Using SevenNet-l3i5 in SevenNet, the pressure is varied until the lattice parameter c of YTaO4 (P-4m2) lies within 0.005 Å of 5.388 Å. Only the settings 0, 1.5, 3, 4.5 and 6 GPa were available for the runs.

At 4.5 GPa, the first run yields 5.311 Å. With the value too low, the choice of the next setting follows from the fact that pressure usually shortens the lattice parameters. It is 1.5 GPa, with a result of 5.358 Å.

Drawing a straight line through the last two results puts the target at about -0.4 GPa. Of the available settings, 0 GPa is nearest, and it gives 5.391 Å. With this value inside the tolerance, the search stops after three runs.